The mean nearest-neighbour distance of crystals of space group I-4: picking a crystal that meets a target

Our goal is a crystal with a mean nearest-neighbour distance of 2.394 Å, allowing 0.040 Å either way. There are 15 crystals of space group I-4 to choose from, and each calculation, done with PET-OMat-S in UPET, covers one of them.

To guide the choice, we use the mean atomic mass, which is known for all candidates:

\begin{tabular}{lr}
\hline
candidate & mean atomic mass (u) \\
\hline
LiIn2AgS4 & 59.09 \\
NaLaW2Se8 & 96.78 \\
MgSi2GeAs4 & 56.60 \\
LiMnPO4 & 22.41 \\
MnCuAgSiTe4 & 95.60 \\
LiIn2AgTe4 & 106.86 \\
Ag2SnPbSe4 & 107.19 \\
AlGaCu2Te4 & 91.77 \\
BPO4 & 17.63 \\
Al4GaP5 & 33.25 \\
BeAg2SnSe4 & 82.42 \\
Hf5SiN8 & 73.76 \\
LiIn2AgSe4 & 82.54 \\
ZnCuAgSnSe4 & 83.92 \\
In2CuAuTe4 & 125.07 \\
\hline
\end{tabular}

This trend holds for crystals of space group I-4 in earlier results: a higher mean atomic mass mostly comes with a larger mean nearest-neighbour distance. It helps us decide which candidate to try. First up is AlGaCu2Te4, with a result of 2.614 Å. Since the result exceeds the target, the next candidate has a lower mean atomic mass. This is Hf5SiN8 (73.76 u), which gives 1.931 Å. Drawing a straight line through the last two points, we expect the target near a mean atomic mass of 85.97 u. The closest candidate left is ZnCuAgSnSe4, at 83.92 u. Its result is 2.501 Å. A linear estimate from the last two results suggests a mean atomic mass of roughly 82.01 u. We take BeAg2SnSe4, whose mean atomic mass of 82.42 u is nearest, and get 2.405 Å. The result is close enough, so the search can stop here with this crystal.